# Minimum direct gap of Ge2SeS (Pmn2_1) and the biaxial strain in the (010) plane required for a given value

Calculations with GLLB-SC in GPAW 26.7.0 are carried out at several values of the biaxial strain in the (010) plane until the minimum direct gap of Ge2SeS (Pmn2_1) lies within 0.020 eV of 1.473 eV. All structures used here had first been relaxed with rev-vdW-DF2. Results can be obtained at -1.5, -1, -0.5 and 0 % and at no other setting.

The first calculation, at 0 %, yields 1.720 eV. At the extreme setting used first, the value was too high. This leaves only the settings on one side to be tried. The run at −1 % gives 1.469 eV. The result meets the target within the tolerance, and the search stops here, after two runs. Interpolated between the calculated points, a value of exactly 1.473 eV lies at about −0.984 %.